Problem: find the share of In replaced by Al at which the lattice parameter b of In2TeSe (single layer) reaches 21.5777 Å within 0.0600 Å. The lattice parameter b is calculated with PBEsol in CP2K 2026.2. Only the settings 0, 16.7, 50, 83.3 and 100 % can be computed.

The first run, at 100 %, gives 20.2986 Å.

An extreme setting was used first and gave a value below the target. The search is thus confined to the settings on the opposite side, of which 50 % is taken next. It yields 20.9006 Å.

Right direction, insufficient step. Next run at 16.7 %: 21.3228 Å.

The change was in the correct direction but too small. Continuing to 0 % gives 21.5751 Å.

The tolerance is met, and no further runs are needed. The search took four runs.